We sought the biaxial strain in the (001) plane at which the mean nearest-neighbour distance of GaIn2Se3 (C2/m) reaches 2.5482 Å, within 0.0020 Å, using LDA calculations in CP2K. Runs are available at -4.5, -3, -1.5 and 0 % and at no other settings.

Starting at -4.5 %, we obtain 2.5254 Å. Given that stretching a crystal usually moves its atoms apart, and that the value found so far is too low, the search continues at -3 %. The result there is 2.5361 Å. From the last two runs, a linear estimate puts the target at approximately -1.3 %. At -1.5 %, the closest available setting, the value is 2.5488 Å. With the target of 2.5482 Å now matched within the tolerance, the search ends after three runs.